Which of the films with (11-20) faces has the ionisation energy we are after?

Here we search for an ionisation energy of 4.721 eV, within 0.090 eV, among 14 films with (11-20) faces. Candidates are calculated one at a time with LDA in SIESTA. All calculations start from structures relaxed beforehand with PBE.

The following table shows the band gap for all candidates, known from earlier calculations.

```
candidate,crystal structure,film,band gap (eV)
AlGaInSb3(11-20),P3m1,9.0 Å,0.769
AlP(11-20),wurtzite,3.9 Å,2.135
MgO(11-20),P6_3/mmc,8.8 Å,3.098
HfAl2PbO6(11-20),P-3m1,7.0 Å,1.780
Si3Sn(11-20),R3m,"10.2 Å, H-capped",0.950
ZnSiN2(11-20),R3m,7.7 Å,1.299
Al3GaSb3As(11-20),R3m,10.8 Å,0.585
NaS(11-20),P6_3/mmc,11.3 Å,1.068
AlGa2In2As5(11-20),R3m,4.2 Å,1.650
ScInO3(11-20),R3c,10.9 Å,1.882
Al2InSb3(11-20),P3m1,6.7 Å,0.186
ScAlO3(11-20),R3c,7.7 Å,3.597
In3As2P(11-20),P3m1,4.3 Å,1.651
Al4C3(11-20),R-3m,8.4 Å,0.927
```

Earlier results tell us something useful here: among films with (11-20) faces, the ionisation energy is mostly higher when the band gap is larger. The choice of candidates follows this trend.

We start with AlGa2In2As5(11-20). Its ionisation energy is 5.456 eV. We need a lower result, which points to a smaller band gap. AlGaInSb3(11-20), with 0.769 eV, gives 4.766 eV. That meets the target of 4.721 eV within the tolerance, so this is the crystal we wanted.